**Search among crystals that contain gallium by band gap**

Which of 14 crystals that contain gallium has a band gap of 0.88 eV, within 0.20 eV? The band gap is calculated for one candidate at a time with HSEsol in the unnamed code. All calculations use structures relaxed beforehand with LDA. For each candidate, the table gives the known mean atomic mass.

| candidate | mean atomic mass (u) |
|---|---|
| Ga3InSb4 (R3m) | 101.4 |
| GaAlAs2 (Cm) | 61.6 |
| ScAlGa2O6 (Cm) | 30.7 |
| Ga2BSbP2 (P1) | 55.7 |
| Ga4B2Sb5P (P1) | 78.4 |
| GaAlAs2 (P3m1) | 61.6 |
| Ga2O3 (R-3c) | 37.5 |
| Sc3GaInN5 (R3m) | 38.9 |
| GaIn3Te4 (I-42m) | 115.6 |
| GaAlAs2 (P-4m2) | 61.6 |
| Sc3Ga2N5 (R-3m) | 34.4 |
| Ga2BSb3 (Cc) | 85.9 |
| GaIn3P4 (I-43m) | 67.3 |
| Ga2BP3 (Cc) | 40.5 |

For crystals that contain gallium, earlier results point to a trend: a higher mean atomic mass mostly comes with a smaller band gap. The choice of candidates follows it.

The search begins with GaIn3Te4, which gives 0.00 eV. With the value below the target, Ga3InSb4 is tried next for its lower mean atomic mass of 101.4 u. The result is 0.54 eV. The last two results, joined by a straight line, point to a mean atomic mass of about 92.5 u. Taking Ga2BSb3 (85.9 u), the closest remaining, gives 0.89 eV. With this crystal found, the search is complete after three runs.